Screening films with (11-20) faces for a target electron affinity

Which crystal should we pick? The candidates are 10 films with (11-20) faces. The goal is an electron affinity of 3.348 eV, within 0.050 eV. We compute the electron affinity of each candidate separately, with r2SCAN in VASP 6.6.1. Before we start, here is the band gap of each candidate, taken from earlier calculations.

```
candidate       crystal structure    film  band gap (eV)
InAlSb2(11-20)                R3m  11.2 Å           0.85
GaCuO2(11-20)                R-3m   8.9 Å           1.00
Hg2TeS(11-20)                 R3m   8.8 Å           0.99
B5SbAs4(11-20)                R3m   6.9 Å           0.63
ScInN2(11-20)                P3m1   5.3 Å           1.18
ZnMoN2(11-20)            P6_3/mmc   5.8 Å           0.23
AlInAsP(11-20)               P3m1   4.1 Å           2.32
Pb2TeS(11-20)                R-3m   8.9 Å           1.43
Al3As2P(11-20)               P3m1   6.0 Å           0.64
NaBiS2(11-20)                R-3m   8.1 Å           2.18
```

We can use a trend seen in films with (11-20) faces. Those with a larger band gap mostly have a smaller electron affinity.

We begin with B5SbAs4(11-20). Its calculated electron affinity is 4.679 eV. Since the value exceeds the target, the next candidate should have a larger band gap. This is NaBiS2(11-20), at 2.18 eV, which yields 2.759 eV. With the result below the target, the search moved to Pb2TeS(11-20), whose band gap is smaller at 1.43 eV, and obtained 3.396 eV. This crystal meets the target, 3.348 eV, and we stop after three runs.